### Finding the biaxial strain in the (111) plane that gives NaF (rock salt) a chosen in-plane stress

For NaF (rock salt), the in-plane stress depends on the biaxial strain in the (111) plane. The search seeks an in-plane stress of 1.2 GPa, within 0.2 GPa. The calculations use VASP with PBE. The possible settings are -2, -1, +1 and +2 %. Values between them were not calculated.

The first run, at +2 %, gives 1.7 GPa. So far the value was too high. The search moved to +1 % because more stretching needs more tensile stress. This run gave 0.9 GPa. The results for +1 % and +2 % lie on either side of the target of 1.2 GPa. These two settings are neighbours, so no setting between them is available. Neither result is within the tolerance. The nearer one is +1 %, at 0.9 GPa. A straight line between them gives about +1.4 %.